## Finding the pressure that gives InSe (R3m) a chosen density

Which pressure gives InSe (R3m) a density of 5.8 g/cm³, within 0.1 g/cm³? We answer this with r2SCAN+D3(BJ) calculations in VASP 6.6.1. Here the calculation accepts only a few settings, namely 0, 2, 4 and 6 GPa.

We start with 0 GPa and obtain 5.4 g/cm³. So far the result is too low. We know that pressure raises the density. This points us to 2 GPa, and the run there gives 5.8 g/cm³. This result meets the target within the tolerance, and the search ends.